Question: at which strain along [100] under uniaxial stress does the transverse strain of Ba2SrTi3O9 (Cmmm) reach 0.58 %, within 0.06 %? Calculations with SevenNet-l3i5 in SevenNet 0.13.0 answer it. Runs are possible only at -2.4, -1.2, +1.2 and +2.4 %.

The first run, at -1.2 %, gives 0.30 %. Because a crystal that is stretched in one direction usually shrinks across it, a value that is too low calls for a step toward -2.4 %. That run yields 0.61 %. The result is close enough to the target of 0.58 %. The search stops here. Between the runs, an interpolation puts exactly 0.58 % at about -2.28 %.